# Which of the crystals that contain hydrogen has the wanted minimum direct gap

Among 12 crystals that contain hydrogen, a crystal with a minimum direct gap of 4.540 eV, within 0.400 eV, is sought. Each minimum direct gap comes from a G0W0@PBEsol calculation in VASP 6.6.1, done one candidate after another. The crystal structures had been relaxed with PBEsol before these calculations. Below, the known mean atomic mass is given for each candidate.

| candidate | mean atomic mass (u) |
|---|---|
| BaLiH3 (cubic perovskite) | 29.5 |
| NaBH4 (F-43m) | 6.3 |
| Li2HCl (R-3m) | 12.6 |
| LiHF2 (R-3m) | 11.5 |
| CdSiH2O4 (Pm) | 25.8 |
| Na2TeH2O (Pm) | 31.9 |
| LiAlH4 (I4_1/a) | 6.3 |
| NaHO (R3m) | 13.3 |
| SrGaSiH (P3m1) | 46.6 |
| NaHF2 (R-3m) | 15.5 |
| HgSiH2O4 (Pm) | 36.8 |
| CsHClF (Ima2) | 47.1 |

Earlier results for crystals that contain hydrogen show that those with a higher mean atomic mass mostly have a smaller minimum direct gap, and this guides the choice.

NaHO is the first candidate. Its minimum direct gap is 6.391 eV. CdSiH2O4 follows, as its mean atomic mass of 25.8 u is higher and the last result was too high. The result is 4.561 eV. With the target of 4.540 eV met within the tolerance, this crystal is the one that was looked for.